Searching crystals of space group R3m that contain nitrogen for a target elastic constant C44

This search asks which of 10 crystals of space group R3m that contain nitrogen has an elastic constant C44 of 219.42 GPa to within 4.00 GPa. Candidates are calculated one by one with PBEsol, using the unnamed code.

The table below lists the formation energy of each candidate, taken from earlier calculations.

| candidate | formation energy (eV/atom) |
|---|---|
| GaIn3N4 | -0.08 |
| TiAlCN | -0.90 |
| ZrTi2NbN4 | -1.72 |
| YSc2In2N5 | -1.09 |
| LiCSN | -0.34 |
| ZnAlSeN | -0.60 |
| ZrHf2N4 | -1.67 |
| HfAlCN | -0.89 |
| Al5AsP3N | -0.51 |
| ZrAlCN | -0.84 |

In earlier results for crystals of space group R3m that contain nitrogen, a higher formation energy usually came with a lower elastic constant C44. The search makes use of this.

First we calculate ZrAlCN and obtain 75.33 GPa.

Since the value is too low, we move to ZrTi2NbN4, which has a lower formation energy (-1.72 eV/atom). The result is 218.34 GPa.

This crystal meets the target of 219.42 GPa, so the search stops after two runs.